**Crystals that contain carbon screened for a target minimum optical phonon frequency**

This search covers 12 crystals that contain carbon. The goal is a minimum optical phonon frequency of 147.92 cm⁻¹, within 6.00 cm⁻¹. Candidates are calculated one at a time with PBE in VASP.

The bulk modulus of each candidate was calculated earlier. The next table gives these values.

| candidate | structure | bulk modulus (GPa) |
|---|---|---|
| Nb2CS | Imm2 | 223.0 |
| Zn5TeC2 | P-62m | 71.4 |
| Ta2NbC3 | I4/mmm | 316.2 |
| NbSiC2 | P-4m2 | 185.6 |
| HfWC | P3m1 | 237.1 |
| Ta2SeC | P-6m2 | 218.2 |
| Ca2SiCO6 | R32 | 68.6 |
| Ca4TeCI2 | C2/m | 26.6 |
| Si2SnCO8 | C2 | 34.4 |
| Si3C | R3m | 95.4 |
| TaVC2 | P4/mmm | 306.2 |
| Zr3CN2 | I4/mmm | 240.1 |

Earlier results for crystals that contain carbon show a trend. Those with a higher bulk modulus mostly have a higher minimum optical phonon frequency. We use this to choose the next candidate.

Ca2SiCO6 is calculated first. Its minimum optical phonon frequency is 127.57 cm⁻¹. The result is below the target. The next candidate should have a higher bulk modulus. We take Si3C, whose bulk modulus is 95.4 GPa. It gives 149.22 cm⁻¹. The tolerance is met. We have found the crystal we were looking for.